For MgGa2O4 (spinel), we look for the share of Ga replaced by In at which the volume per atom equals 13.2 Å³ within a tolerance of 0.1 Å³. The answer is found by running PBE calculations in VASP at several settings. Calculations in this data set can be run only at 0, 25, 50, 75 and 100 %, and no intermediate settings are available.

Starting at 0 %, the value obtained is 10.8 Å³. The search began at one end of the settings, where the result turned out too low. Only one direction was left open after that, and the following run, at 25 %, gave 11.4 Å³. A linear estimate from the last two runs places the target near 100 %, so the next run is made at the nearest available setting, 100 %. It yields 13.2 Å³. This is within the tolerance of the target, so the search ended here after three runs.

All of the runs discussed so far are collected in the following table, in the order in which they were made.

```
share replaced (%)  volume per atom (Å³)
0                                   10.8
25                                  11.4
100                                 13.2
```